A search over crystals that contain selenium for a chosen value of band gap

We have 12 crystals that contain selenium and want one with a band gap of 0.81 eV, allowing 0.10 eV. Calculations with HSE06 in VASP are made for one candidate at a time.

Each candidate's mean atomic mass is already available. The table below collects these values.

| candidate | structure | mean atomic mass (u) |
|---|---|---|
| Cu2Se | Pn-3m | 68.69 |
| ZnCd4Te4Se | I-4m2 | 110.44 |
| HgPb2SeS2 | P-3m1 | 126.35 |
| Na2ZnSnSe3S | Cm | 62.38 |
| Zn3HgSe4 | P-4m2 | 89.08 |
| PtSe | P4_2/m | 137.03 |
| Ga4Te2Se3S | Cm | 80.31 |
| Ga4SeC2S | I-4 | 51.74 |
| Zn3Be2Se4S | R3m | 56.21 |
| Cd3Se2S | P3m1 | 87.87 |
| MgSn2Pb2Se5 | Imm2 | 107.10 |
| CdHg5Se6 | P31m | 132.43 |

A useful guide comes from earlier results for crystals that contain selenium. Those with a higher mean atomic mass mostly have a smaller band gap, so we pick candidates with this in mind.

1. Our first candidate, Cu2Se, has a band gap of 2.85 eV.
2. The value lies above the target. Moving to a higher mean atomic mass, we calculate CdHg5Se6, whose mean atomic mass is 132.43 u, and get 0.20 eV.
3. A straight line through the last two results puts the target at a mean atomic mass of about 117.76 u. Among the crystals left, ZnCd4Te4Se comes nearest, with 110.44 u, and it gives 1.47 eV.
4. The last two results, joined by a straight line, reach the target at a mean atomic mass of roughly 121.87 u. HgPb2SeS2, with 126.35 u, is the nearest candidate left, and its result is 0.75 eV.

The search is finished, since this crystal comes close enough to 0.81 eV. It took four runs.